Screening crystals that contain barium by band gap

Among 13 crystals that contain barium, I looked for one with a band gap of 3.244 eV to within 0.200 eV, running HSE06 in VASP on one candidate after the other. These runs start from structures that had already been relaxed with PBEsol.

For each candidate the mean atomic mass is already available, as listed here.

| candidate | structure | mean atomic mass (u) |
|---|---|---|
| BaCd2As2 | P-3m1 | 102 |
| BaLiP | P-62m | 58 |
| Ba2TiSnO6 | P4mm | 54 |
| BaSn2PbO6 | P4/mmm | 68 |
| BaSrTi2O6 | Pmma | 42 |
| Ba2VAsN4 | P4mm | 57 |
| BaZr2O5 | C2/m | 50 |
| BaSrSbCl | P4/mmm | 96 |
| BaZr2SnO6 | Amm2 | 53 |
| BaTaO3 | cubic perovskite | 73 |
| BaCaZr2O6 | Amm2 | 46 |
| BaTi2PbO6 | P4mm | 54 |
| BaPbSe2 | P4/mmm | 126 |

For crystals that contain barium, earlier results link a higher mean atomic mass to a smaller band gap in most cases. This is used to pick the next candidate. The first candidate is BaPbSe2, with a band gap of 1.577 eV. The result is below the target, so I moved to a crystal with a lower mean atomic mass, namely BaCd2As2 at 102 u. It gives 1.095 eV. The value for BaCd2As2 went away from the target despite its mean atomic mass, so that property alone does not settle it. The search goes on from here. To bring the value up, the next candidate has a lower mean atomic mass: BaSn2PbO6 (68 u). The result is 2.858 eV. From the last two results, the linear estimate is a mean atomic mass of about 61 u. Among those left, BaLiP is nearest with 58 u. It gives 1.395 eV. BaLiP broke the rule of thumb and moved the result away from the target, so more than the mean atomic mass is involved. The search continues. To bring the value up, the next candidate has a lower mean atomic mass: BaSrTi2O6 (42 u). The result is 3.224 eV. That result is within the tolerance of the target, so this is the crystal the search was after.